The aim is a lattice parameter c of 11.120 Å for H5C9SClO (P-1), within 0.010 Å, by changing the pressure. Each setting was calculated with r2SCAN+D3(BJ), using the unnamed code. Keep in mind that we can only run the calculations at 0, 0.5, 1 and 2 GPa, so the answer has to be one of those settings.

I started at 0 GPa, which gives 11.196 Å. The current result is too high, and pressure usually shortens the lattice parameters. Putting those two together, the next setting to try was 1 GPa. It gave 11.065 Å.

The last two points, joined by a straight line, hit the target at about 0.58 GPa. The nearest setting to that is 0.5 GPa, which comes out at 11.124 Å. Since this is within the tolerance, the search is finished, with three runs in total.